We want the volume per atom of Ni2SiGe (P2_1/m) to come to 12.55 Å³, within 0.02 Å³, by changing the biaxial strain in the (100) plane. Calculations with PBEsol in Quantum ESPRESSO show when it does. The choice is limited to -1.6, -0.8, 0, +0.8 and +1.6 %, the only settings at which runs can be made.

We start at 0 % and get 12.47 Å³. Because stretching a crystal usually gives it more volume, a value that is too low points to +1.6 %. That run gives 12.69 Å³. From the last two runs, a linear estimate puts the target at about +0.58 %. At +0.8 %, the nearest available setting, the result is 12.56 Å³. That is close enough to 12.55 Å³, so we stop.

All runs described so far are collected in the following table in the order of calculation.

```
strain (%)  volume per atom (Å³)
0                          12.47
1.6                        12.69
0.8                        12.56
```